### Finding a wanted maximum zone-centre phonon frequency without LO shift among crystals of four elements

This search asks which of 11 crystals of four elements has a maximum zone-centre phonon frequency without LO shift of 322 cm⁻¹ to within 20 cm⁻¹. Candidates are calculated one by one with PET-OMat-S, using UPET 0.3.1. The known mean atomic mass of each candidate is given in the following table.

```
candidate    structure  mean atomic mass (u)
SrGaNi2Si         I4mm                 60.56
ScAl2InN4         P3m1                 33.72
ZrTi2WN4          P2/m                 53.35
ZrWMoN3           Imm2                 68.84
ZrCo5PtGe6        Cmm2                 78.21
TiVMoN3           P3m1                 39.46
Fe2CoPt2Ru3       Pmm2                108.00
CuAgSnBi          Pmm2                124.78
MgCd2Te2S         Imm2                 89.40
MgNiPd2O4         C2/m                 44.98
InGeBiTe4        I-4m2                129.55
```

In earlier results for crystals of four elements, a higher mean atomic mass usually came with a lower maximum zone-centre phonon frequency without LO shift. The search makes use of this.

For SrGaNi2Si, the first candidate, the maximum zone-centre phonon frequency without LO shift is 351 cm⁻¹.

Since the value is too high, we move to ZrWMoN3, which has a higher mean atomic mass (68.84 u). The result is 810 cm⁻¹.

The rule of thumb fails for ZrWMoN3, whose result lies further from the target. So the mean atomic mass is only part of the story, and we go on. We need a lower value, so we choose InGeBiTe4 with its higher mean atomic mass of 129.55 u. It gives 149 cm⁻¹.

From the last two results, a linear estimate suggests a mean atomic mass of about 113.66 u. We take Fe2CoPt2Ru3, the nearest remaining crystal at 108.00 u, and get 220 cm⁻¹.

A straight line through the last two points reaches the target at a mean atomic mass near 77.04 u. The best match left is ZrCo5PtGe6, with a mean atomic mass of 78.21 u, which gives 336 cm⁻¹.

This crystal is the one we were looking for.